### Films that contain zinc: finding a crystal by its ionisation energy

Task: pick out, from 13 films that contain zinc, one with an ionisation energy of 8.1 eV (within 0.1 eV). The ionisation energy comes from PBE runs in GPAW 26.7.0, one crystal per run. Each candidate's band gap is already known from earlier work. Here they are.

| candidate | crystal structure | film | band gap (eV) |
|---|---|---|---|
| ZnO(110) | zinc blende | 8.2 Å | 1.2 |
| CaZn2As2(10-11) | P-3m1 | 9.7 Å | 0.8 |
| Zn2TeS(11-20) | R3m | 6.2 Å | 1.9 |
| NaZnSb(100) | – | 9 Å, Zn at the surface | 0.2 |
| ZnCdSe2(11-20) | R3m | 6.3 Å | 1.6 |
| Zn4SeS3(010) | Cm | 7.8 Å | 2.3 |
| ZnCd4Te5(100) | Imm2 | 4.6 Å | 2.0 |
| ZnF2(110) | rutile | 10.2 Å | 3.0 |
| K4ZnP2(11-20) | R-3m | 14.2 Å | 0.5 |
| MgZn4CdO6(010) | Cm | 15.1 Å | 1.2 |
| ZnSiN2(100) | Pna2_1 | 10.6 Å | 2.0 |
| Zn2CdSe3(010) | Imm2 | 18.7 Å | 1.2 |
| Zn4Te2SeS(010) | Cm | 10.4 Å | 1.7 |

Among films that contain zinc, a larger band gap mostly goes with a higher ionisation energy. We use this to choose the next candidate.

Our first choice is Zn2TeS(11-20). The calculation gives 5.6 eV.

This is below the target. Next comes ZnF2(110), whose band gap is larger: 3.0 eV. It gives 8.1 eV.

So this crystal is the one sought. We stop here.